**Search over biaxial strain in the (0001) plane for a target density of MgZn3O4 (P3m1)**

It is to be determined at which biaxial strain in the (0001) plane the density of MgZn3O4 (P3m1) is 5.07 g/cm³, with a tolerance of 0.01 g/cm³. Rigid-ion Morse calculations in LAMMPS are used for this. Only the settings -3.6, -2.4, -1.2 and 0 % are available for the runs.

A first run was made at 0 %, giving 5.03 g/cm³. With the value so far being too low, the search is moved towards -2.4 %, because stretching a crystal usually lowers its density. This run gives 5.13 g/cm³.

A straight line through the last two runs reaches the target at about -1.0 %. The nearest available setting, -1.2 %, was run next and gave 5.07 g/cm³. As the target is reached within the tolerance, the search is stopped. Three runs were made in all.

The runs reported so far are collected in the following table, in the order in which they were made.

```
strain (%)  density (g/cm³)
0                      5.03
-2.4                   5.13
-1.2                   5.07
```